### Finding the biaxial strain in the (001) plane that gives Mg3ZnO4 (Cmmm) a wanted volume per atom

We want to find the biaxial strain in the (001) plane at which the volume per atom of Mg3ZnO4 (Cmmm) reaches 9.28 Å³, within 0.02 Å³. To answer this, we run calculations with rigid-ion Morse in LAMMPS. Our runs are limited to the settings -3, -2, -1 and 0 %.

The first run, at 0 %, gives 9.41 Å³.
So far the result is too high. We know that stretching a crystal usually gives it more volume. This points to -1 %, which yields 9.28 Å³.
Since the value is within the tolerance, the search ends.